**Search over pressure for a target lattice parameter c in CaSnO3 (R-3)**

For CaSnO3 (R-3), the goal is a lattice parameter c of 15.29 Å within 0.03 Å, and the pressure that gives it is sought through rigid-ion Morse calculations in LAMMPS. The available settings were limited to 0, 3, 6, 9 and 12 GPa.

Starting at 9 GPa, the calculation gives 15.04 Å. The value so far is too low. Since pressure usually shortens the lattice parameters, the next setting is 3 GPa, which gives 15.31 Å. With this value inside the tolerance, the search stops after two runs. Between the runs, an interpolation places the setting for exactly 15.29 Å near 3.44 GPa.